This search looked for an electron affinity of 3.686 eV, within 0.040 eV, among 10 sheets that contain phosphorus. The electron affinity was computed candidate by candidate with PBEsol in VASP 6.6.1. Each candidate's mean nearest-neighbour distance, as obtained in earlier calculations, is given in the following table.

| candidate | mean nearest-neighbour distance (Å) |
|---|---|
| Ga3P2N | 1.974 |
| SrPSe3 | 2.385 |
| B3P2N | 1.592 |
| BePS3 | 2.102 |
| AlPS4 | 2.103 |
| Al3P2N | 1.958 |
| BiPS3 | 2.346 |
| Si3AsP2 | 2.287 |
| ZrHfP2Cl2 | 2.546 |
| P2Te2Se | 2.685 |

The search drew on earlier results for sheets that contain phosphorus, in which a larger mean nearest-neighbour distance mostly coincided with a larger electron affinity.

First, BePS3 was calculated. Its electron affinity came out as 3.988 eV. Since the value exceeded the target, Al3P2N was chosen for its smaller mean nearest-neighbour distance of 1.958 Å. Its result was 2.938 eV. Too low. A larger mean nearest-neighbour distance was sought, and Ga3P2N, at 1.974 Å, gave 3.698 eV. This was the crystal sought, and the search for 3.686 eV ended after three runs.